For TiSi3O8 (Cmmm), the question is which biaxial strain in the (100) plane brings the minimum direct gap to 2.388 eV within 0.020 eV. Calculations with SCAN in VASP were used to find out. Before these calculations, the structures were relaxed using a different method, PBEsol. It should be said that runs could only be carried out at -2.4, -1.6, -0.8 and 0 %, and no intermediate settings were considered.

I started at 0 %, which gives 2.255 eV.

The first run used the setting at one end of the available range, and the value it gave was too low. This meant that only the settings on one side of it were left to try, so the next run used −0.8 %, which gave 2.341 eV.

A linear estimate based on the last two runs gives about −1.24 %. The nearest available setting is −1.6 %, and there the result is 2.426 eV.

No setting gave a result within the tolerance. The target of 2.388 eV lies between the results for −1.6 % and −0.8 %, which are neighbouring settings, but neither is close enough. The nearer of the two is −1.6 %, with 2.426 eV, and a straight line between the two results reaches the target at about −1.24 %.

For reference, every run is summarised in the following table in the order it was performed.

| strain (%) | minimum direct gap (eV) |
|---|---|
| 0 | 2.255 |
| −0.8 | 2.341 |
| −1.6 | 2.426 |